I searched 16 crystals of space group I-4 for a bulk modulus of 48.2 GPa, allowing 7.0 GPa. The calculations were made with SevenNet-0 in SevenNet 0.13.0, one candidate after another. Earlier calculations provide the mean nearest-neighbour distance for all of the candidates, which I list here.

```json
[
  {"candidate": "YTaSiGeO8", "mean nearest-neighbour distance (Å)": 1.7994},
  {"candidate": "La2NbVO8", "mean nearest-neighbour distance (Å)": 1.9332},
  {"candidate": "Mg2SiSnAs4", "mean nearest-neighbour distance (Å)": 2.4874},
  {"candidate": "AlGaCdSe4", "mean nearest-neighbour distance (Å)": 2.4714},
  {"candidate": "YV2InO8", "mean nearest-neighbour distance (Å)": 1.8534},
  {"candidate": "MgCdSi2As4", "mean nearest-neighbour distance (Å)": 2.4602},
  {"candidate": "Si9Ge", "mean nearest-neighbour distance (Å)": 2.3700},
  {"candidate": "AlIn4Sb5", "mean nearest-neighbour distance (Å)": 2.7939},
  {"candidate": "MgZnGaCuS4", "mean nearest-neighbour distance (Å)": 2.3457},
  {"candidate": "BaSrCuWO6", "mean nearest-neighbour distance (Å)": 2.1162},
  {"candidate": "Si9C", "mean nearest-neighbour distance (Å)": 2.1519},
  {"candidate": "HfSi2SnO8", "mean nearest-neighbour distance (Å)": 1.7461},
  {"candidate": "YTaGe2O8", "mean nearest-neighbour distance (Å)": 1.8578},
  {"candidate": "K2BaGeO4", "mean nearest-neighbour distance (Å)": 2.1254},
  {"candidate": "MgGa2Se4", "mean nearest-neighbour distance (Å)": 2.4772},
  {"candidate": "SnSiO4", "mean nearest-neighbour distance (Å)": 1.6908}
]
```

Among crystals of space group I-4, a larger mean nearest-neighbour distance has mostly gone together with a lower bulk modulus in earlier results, and this guided the search.

I began with MgCdSi2As4, whose bulk modulus came out as 59.3 GPa. To bring the value down, the next crystal needed a larger mean nearest-neighbour distance. I took Mg2SiSnAs4, with 2.4874 Å, and the result was 46.2 GPa. This crystal is therefore the one sought, found after two runs.